Searching crystals that contain niobium for a chosen formation energy

Which of 15 crystals that contain niobium has a formation energy of -1.399 eV/atom, within 0.070 eV/atom? We calculate the formation energy for one candidate at a time, with LDA in SIESTA 5.4.2.

Each candidate's mean atomic mass is known in advance. It is listed below.

```
candidate      structure  mean atomic mass (u)
ZrNbC2              R-3m                  52.0
TaNbW2S8            Pmm2                  74.8
Ta2NbWO6              Cm                  73.5
NbFeSn2O6         P4/mmm                  48.2
NbO                Pm-3m                  54.5
ZrNbCN               R3m                  52.5
Nb4CN3              Cmmm                  53.2
TaNbMo2S8          P-6m2                  60.2
Nb3Al3N8             P-6                  33.7
HfNbCo4Mo2Si4         Pm                  67.6
NbNiPt              Imm2                 115.6
Nb2WMoS8              Cm                  60.2
Ta2Nb3C5            R-3m                  70.1
HfNbC2            P4/mmm                  73.9
HfNbAlC            P-3m1                  77.6
```

Earlier results for crystals that contain niobium show a pattern. Those with a higher mean atomic mass mostly have a higher formation energy. We use this to choose the next candidate.

Our first choice is HfNbAlC. The calculated formation energy is -0.678 eV/atom. This lies above the target. So we move to a lower mean atomic mass. Nb4CN3 has 53.2 u and gives -1.391 eV/atom. With this crystal the search is complete.